Which of 12 crystals that contain titanium has a mean nearest-neighbour distance of 2.6308 Å, within 0.0300 Å? The mean nearest-neighbour distance is calculated with PET-OMAD-S in UPET 0.3.1, one candidate at a time. The table gives the mean atomic mass, already known, for every candidate.

```
candidate   structure  mean atomic mass (u)
TiAlCoCu         P4mm                  49.3
TiMo3N4         P-6m2                  49.0
Ti2Ta2NbC5        R3m                  61.1
ZrTi3O8         P-4m2                  30.2
TiAl4Cu        P4/nmm                  36.6
TiZnIr2        P4/mmm                 124.4
ZrTi3O8         I-42m                  30.2
TiRuWC          P-6m2                  86.2
TiH2           I4/mmm                  16.6
TiNbSi4          F222                  42.2
TiO2           C222_1                  26.6
TiNbAl2Ru4     P4/mmm                  74.9
```

Earlier results for crystals that contain titanium show that those with a higher mean atomic mass mostly have a larger mean nearest-neighbour distance, and this guides the choice. First up is TiAlCoCu, with a result of 2.4917 Å. The value falls short, so the next candidate has a higher mean atomic mass: Ti2Ta2NbC5 (61.1 u), giving 2.1840 Å. Against expectation, the value for Ti2Ta2NbC5 moves off target. Other factors besides mean atomic mass play a part, and the search goes on. Since the value is too low, TiRuWC follows, with its higher mean atomic mass of 86.2 u. The result is 2.2440 Å. That lies below the target. Choosing a higher mean atomic mass leads to TiZnIr2, at 124.4 u, which gives 2.6281 Å. It is therefore the crystal that was sought, and no further candidates need checking.